**Matching the net spin moment per atom of Fe2NiRu (P4/mmm) to a target by changing the share of Ru replaced by Ir**

The aim is to find the share of Ru replaced by Ir at which Fe2NiRu (P4/mmm) has a net spin moment per atom of 1.67 μB, to within 0.02 μB. Calculations use PBEsol in VASP. The choice of setting is limited to 0, 33.3, 66.7 and 100 %.

The search begins at 0 %, which gives 1.28 μB. The first run was at an end of the available range, and the result came out too low. This leaves settings on one side only. The next choice is 66.7 %, which gives 1.43 μB. The direction was right, the step too short. We continue to 100 % and get 1.67 μB. At 100 %, the result of 1.67 μB lies within tolerance of the target. The search ends here.